# Finding the right strain along [100] under uniaxial stress for a chosen mean nearest-neighbour distance in Bi3Sb (Cm)

We want the strain along [100] under uniaxial stress at which Bi3Sb (Cm) has a mean nearest-neighbour distance of 3.0482 Å, to within 0.0004 Å, and we find it with PBE calculations in VASP. Only 0, +0.75, +1.5 and +2.25 % are available as settings for the runs.

The search opens at 0 %, with a result of 3.0504 Å.

The opening run sat at one end of the range of settings, and its value was too high. With only one direction left to explore, we move to +1.5 %, which produces 3.0455 Å.

Drawing a straight line through the last two results puts the target near +0.67 %. We take +0.75 %, the closest setting on offer, and get 3.0483 Å.

With 3.0483 Å at +0.75 %, the target is met after three runs.